Which of the crystals of space group Pm-3m meets a shear modulus target

Of 11 crystals of space group Pm-3m, which reaches a shear modulus of 30.51 GPa (tolerance 4.00 GPa)? Each candidate is calculated in turn with PET-OMat-S in UPET 0.3.1. Candidates and their volume per atom from prior calculations:

```
candidate    volume per atom (Å³)
TaNb3B4                    12.307
Fe8Co3Ni                   13.621
TiCr3N4                     8.990
Al4AsP3                    16.956
Fe3GeC                     10.323
Al4TeS3                    19.817
TiCo3C                     10.582
La4SeS3                    26.160
Na4Li8Hg3Pb                20.974
GaCo3N                     10.535
Al4Sb3As                   22.634
```

Guide for the search: in crystals of space group Pm-3m, earlier results pair a larger volume per atom mostly with a lower shear modulus.

1. The first candidate, Al4Sb3As, gives 10.52 GPa.
2. A smaller volume per atom should raise the result. Candidate Al4TeS3 (19.817 Å³) gives 27.58 GPa.

That matches the target within tolerance. The search ends with this crystal.